## The volume per atom of BaCaTi2O6 (P4/mmm) and the strain along [110] under uniaxial stress needed to hit the target

I wanted to find the strain along [110] under uniaxial stress at which BaCaTi2O6 (P4/mmm) has a volume per atom of 12.074 Å³ (tolerance 0.006 Å³), so I ran VASP with r2SCAN at several settings. I can't choose the setting freely. The runs can be done at -1, -0.5, 0, +0.5 and +1 % and at no other values.

At +1 %, the first result was 12.190 Å³. The last result was too high, and since stretching a crystal usually gives it more volume, +0.5 % was the sensible next setting. That run gave 12.157 Å³. Still not far enough, so I pushed on to 0 %, which gave 12.125 Å³. A linear estimate from the two latest runs gives about -0.80 %. The nearest available setting is -1 %, and there the result was 12.061 Å³. The target lies between the results at -1 % and 0 %, so I tried -0.5 %, which is between them. It gave 12.093 Å³. I ended without a setting that works. -1 % and -0.5 % are adjacent settings whose results bracket 12.074 Å³, yet both miss the tolerance. -1 % comes closest at 12.061 Å³, and interpolating linearly puts the target near -0.80 %.